## Finding the pressure at which Ni3Sn2S2 (R-3m) reaches a target change in volume per atom

Finding the pressure at which the change in volume per atom of Ni3Sn2S2 (R-3m) is -11.99 %, within 0.50 %, took several MACE-MPA-0 calculations in MACE, which I describe below. The settings open to us are 5, 10, 15 and 20 GPa, and no other values can be run.

The first run, at 10 GPa, gave -9.05 %. It was too high, and without a second point I had no idea which way to go, so I ran 5 GPa as well, giving -5.22 %. On a straight line through the previous two points the target falls at about 13.8 GPa. Taking the nearest setting, 15 GPa, gave -12.20 %. Since this lies within the tolerance, the search was complete after three runs.